To see at which biaxial strain in the (110) plane Al4NiCu3 (P4/mmm) attains an in-plane stress of 3.8 GPa, within 0.4 GPa, we run a sequence of calculations with PBEsol in VASP. The calculations are limited to a fixed set of settings, namely -1.5, -0.75, +0.75 and +1.5 %, and no values in between are available.

The first run, at +0.75 %, gives 1.9 GPa.

The value so far is too low. Since more stretching needs more tensile stress, the next setting should lie on the side this indicates, and so we take +1.5 %, which gives 3.7 GPa. That meets the tolerance, and we can stop after two runs.